Matching a target change in volume per atom among bismuth-doped crystals

Calculations with HSE06 in the unnamed code were made for one candidate after another, to find among 14 bismuth-doped crystals one with a change in volume per atom of 0.663 % within 0.100 %.

Earlier calculations had already given the distance to the site's neighbours of every candidate. These values were as follows.

```
candidate	crystal structure	defect	mean distance to neighbours (Å)
WN	WC type	Bi-doped, cell of 36 atoms	2.4547
Hf2CN4	P-3m1	Bi-doped, cell of 28 atoms	2.2047
BaSc2Se4O12	P-1	Bi-doped, cell of 38 atoms	2.0168
ZnS	wurtzite	Bi-doped, cell of 36 atoms	2.7548
MgTe	R3m	Bi-doped, cell of 42 atoms	2.9086
Cu2ZnSnS4	I-4	Bi-doped, cell of 40 atoms	2.5996
La3SnO3	C2/m	Bi-doped, cell of 28 atoms	3.8657
Si2Ge9C	P3m1	Bi-doped, cell of 36 atoms	2.6852
BeAg2SnSe4	I-4	Bi-doped, cell of 32 atoms	2.5084
Pb7Se2S5	P-1	Bi-doped, cell of 28 atoms	2.8952
MoN	WC type	Bi-doped, cell of 36 atoms	2.4031
BaZnPdSb2	P4/nmm	Bi-doped, cell of 30 atoms	2.8343
HfO2	P4_2/nmc	Bi-doped, cell of 48 atoms	2.1575
Cu3AsSe4	I-42m	Bi-doped, cell of 32 atoms	2.6371
```

Since earlier results for bismuth-doped crystals had mostly paired a larger distance to the site's neighbours with a smaller change in volume per atom, this relation was used to pick the next candidate.

The search started with Bi-doped Cu2ZnSnS4, for which the result was 1.093 %. The result exceeded the target, and Bi-doped ZnS, whose distance to the site's neighbours was 2.7548 Å, was chosen for its larger distance to the site's neighbours. It gave 3.033 %. Against the rule of thumb, the result for Bi-doped ZnS lay further from the target than before. The distance to the site's neighbours thus did not account for everything, and the search proceeded. Since the value was above the target, the search moved to a larger distance to the site's neighbours with Bi-doped La3SnO3, at 3.8657 Å, which gave 0.405 %. A result that low called for a smaller distance to the site's neighbours. The next candidate, Bi-doped MgTe, with a distance to the site's neighbours of 2.9086 Å, gave 0.631 %. This was the crystal that had been looked for, and the search ended.